The task is to find the share of Te replaced by Se at which GeTe (R3m) has an elastic constant C12 of 17.75 GPa, to within 0.50 GPa, using calculations with PBEsol in the unnamed plane-wave code. You are limited to the settings 0, 25, 75 and 100 %, and no runs can be made at values in between.

As a starting point we take 75 %, and the result is 25.56 GPa.

That is above the target, but one point is not enough to know in which direction to move. A second run at 0 % gives 17.92 GPa. The result is within the accepted tolerance, so we can stop.